**Finding the biaxial strain in the (001) plane that gives GaIn2As3 (Imm2) a chosen volume per atom**

Our task is to find the biaxial strain in the (001) plane that brings the volume per atom of GaIn2As3 (Imm2) to 28.077 Å³, within 0.040 Å³. Each trial is a calculation with PBE, run in VASP. The available settings are limited to -1, 0, +1 and +2 %. Other settings cannot be computed.

The first run, at 0 %, gives 27.572 Å³. Here the result is too low. Since stretching a crystal usually gives it more volume, we can tell where to look rather than guess. The next run uses +1 %, and it yields 27.838 Å³. From the last two points, a straight line predicts the target at roughly +1.9 %. At +2 %, the nearest available setting, we get 28.104 Å³. That is close enough to 28.077 Å³, and we can stop here.